Among 12 crystals that contain aluminium, a crystal with a basal-plane phonon-limited hole mobility at 300 K of 238.6 cm²/(V s), within 20.0 cm²/(V s), is sought. Each basal-plane phonon-limited hole mobility at 300 K comes from an r2SCAN calculation in VASP, done one candidate after another. The mobility also draws on other calculations: HSE06 bands from VASP, and GGA electron–phonon couplings from Quantum ESPRESSO. For the candidates, earlier calculations provide the band gap listed here.

| candidate | structure | band gap (eV) |
|---|---|---|
| ZnAlAsSe | R3m | 2.00 |
| AlIn2Sb3 | P3m1 | 0.55 |
| ZnAlAsS | R3m | 1.81 |
| Al2InAsP2 | P3m1 | 1.70 |
| Al2BAsP2 | P3m1 | 0.88 |
| Al2InSb3 | I-4m2 | 1.23 |
| AlIn2P3 | P3m1 | 1.69 |
| AlGeP | P3m1 | 0.98 |
| Al2InAs3 | P3m1 | 1.37 |
| Al2BP3 | I-4m2 | 1.18 |
| AlIn2As3 | P3m1 | 0.69 |
| Al2GaP3 | I-4m2 | 1.91 |

For crystals that contain aluminium, earlier results indicate that the basal-plane phonon-limited hole mobility at 300 K is mostly lower where the band gap is larger, which informs the choice of candidate.

First, AlGeP is calculated, giving 736.1 cm²/(V s).

Too high. Next comes ZnAlAsS, whose band gap is larger at 1.81 eV, and it gives 185.3 cm²/(V s).

A straight line through the last two results puts the target at a band gap of about 1.73 eV. Of those left, Al2InAsP2 comes nearest (1.70 eV), and it gives 247.9 cm²/(V s).

Here the result falls within the tolerance, identifying this crystal as the one looked for.